Target: an isotopically pure lattice thermal conductivity at 300 K of 566.0 W/(m K) for SiC (wurtzite), within 7.0 W/(m K). Setting varied: pressure. Method: PBEsol in VASP 6.6.1. Only the settings 0, 1.5, 3 and 6 GPa can be used here, so any value in between has to be judged from these runs.

Starting at 0 GPa, we obtain 553.6 W/(m K). Starting from an extreme setting, the first result was too low. Settings on that side are exhausted by definition, so we move inward to 3 GPa. The result there is 621.6 W/(m K). Between 0 GPa and 3 GPa the value crosses the target, so we run at 1.5 GPa and get 587.0 W/(m K). Neither 0 GPa nor 1.5 GPa gives a result within the tolerance, although the target of 566.0 W/(m K) falls between them and no setting lies in between. The nearer one is 0 GPa, with 553.6 W/(m K). Linear interpolation suggests the target would be reached at about 0.6 GPa.